# Selecting from crystals of three elements a crystal with a wanted volume per atom

Exercise: which of 13 crystals of three elements has a volume per atom of 23.3 Å³, within 0.5 Å³? The volume per atom is calculated with PET-OMat-S in UPET, one candidate at a time. Each candidate's mean atomic mass is available from the start:

```
candidate  structure  mean atomic mass (u)
Ti2CN          P-6m2                 30.44
Mn2NiSi        F-43m                 49.16
Mg4Se3S        P-6m2                 45.77
LaAl2P        P6_222                 55.96
ScNbSn4         F222                102.12
VW4Si10       I4/mmm                 71.14
AuIrGe2       Pmn2_1                133.61
Li8VO6           R-3                 13.50
CrCo3Si4          R3                 42.64
Fe3Co3Ni2       Pmmm                 57.72
VMnBi2         P-3m1                130.96
CdNiO2          R-3m                 50.78
AlInAs2       P4/mmm                 72.91
```

Earlier results for crystals of three elements show mean atomic mass and volume per atom mostly rising together: a higher mean atomic mass, a larger volume per atom. The next candidate is chosen accordingly.

Candidate 1 is Mn2NiSi, which gives 11.3 Å³. This is too low, so a crystal with a higher mean atomic mass comes next: VMnBi2, with a mean atomic mass of 130.96 u. It gives 23.2 Å³. Its value matches 23.3 Å³ within the tolerance, so this is the crystal looked for.